I searched 9 films with (10-10) faces for a maximum atomic spin moment of 3.734 μB within 0.070 μB. The maximum atomic spin moment of each candidate was computed individually with PBEsol in VASP.

The density of states near the Fermi level of each candidate is known from earlier calculations and is listed in the following table.

| candidate | crystal structure | film | DOS within 0.2 eV of the Fermi level (states/eV per atom) |
|---|---|---|---|
| CoAg(10-10) | R-3m | 6.2 Å | 1.14 |
| Mn3FeTe4(10-10) | P-3m1 | 7.1 Å | 0.82 |
| MnSb(10-10) | NiAs type | 10.3 Å | 0.62 |
| Mn2ZnO6(10-10) | P-31m | 12.4 Å | 0.30 |
| MnPdTe2(10-10) | P-3m1 | 14.3 Å | 0.52 |
| CrSb(10-10) | NiAs type | 13.7 Å | 0.52 |
| CoPt(10-10) | R-3m | 3.8 Å | 1.32 |
| Mn3Sb2P(10-10) | – | 10 Å, P at the surface | 0.65 |
| V3P2Se(10-10) | – | 8 Å, Se at the surface | 1.02 |

Earlier results for films with (10-10) faces show that those with a higher density of states near the Fermi level mostly have a smaller maximum atomic spin moment, and I used this to guide the choice.

I began with Mn3FeTe4(10-10), which gave 3.637 μB. This is too low, so I turned to a crystal with a lower density of states near the Fermi level: Mn3Sb2P(10-10), whose density of states near the Fermi level is 0.65 states/eV per atom. It gave 3.083 μB. The result for Mn3Sb2P(10-10) moved away from the target, against the rule of thumb, so the density of states near the Fermi level is not all that counts. With the result too low, a lower density of states near the Fermi level was called for, and MnPdTe2(10-10) (0.52 states/eV per atom) came next, giving 3.758 μB. This crystal is the one that was sought, and the search ended after three runs.